At which biaxial strain in the (100) plane does the in-plane stress of Ni8Si7Ge (Pm) reach 5.73 GPa, give or take 0.60 GPa? Calculations with PBEsol in VASP can answer that. Only -2, -1, +1 and +2 % are available as settings for the runs.

The search opens at −1 %, with a result of −3.25 GPa. The value so far is too low. Since more stretching needs more tensile stress, the next setting to try is +2 %, which gives 5.39 GPa. This is close enough to the target of 5.73 GPa, and the search stops.